We sought, among 8 crystals of space group P-4m2, a crystal with a minimum optical phonon frequency of 102 cm⁻¹ to within 4 cm⁻¹. Candidates were calculated one after another with revPBE using SIESTA 5.4.2. For all candidates, the mean atomic mass is known in advance, as listed below.

```json
[
  {"candidate": "InAlN2", "mean atomic mass (u)": 42},
  {"candidate": "ScInN2", "mean atomic mass (u)": 47},
  {"candidate": "AlBP2", "mean atomic mass (u)": 25},
  {"candidate": "InBP2", "mean atomic mass (u)": 47},
  {"candidate": "Al2PN", "mean atomic mass (u)": 25},
  {"candidate": "GaBP2", "mean atomic mass (u)": 36},
  {"candidate": "InBN2", "mean atomic mass (u)": 38},
  {"candidate": "Ge3C", "mean atomic mass (u)": 57}
]
```

For crystals of space group P-4m2, earlier results indicate that the minimum optical phonon frequency is mostly lower where the mean atomic mass is higher. The search made use of this relation. The first candidate, InAlN2, gives a minimum optical phonon frequency of 195 cm⁻¹. Since the result is too high, Ge3C, whose mean atomic mass is higher at 57 u, was calculated next, giving 104 cm⁻¹. As this value matches the target within the tolerance, the search ends with this crystal, after two runs in total.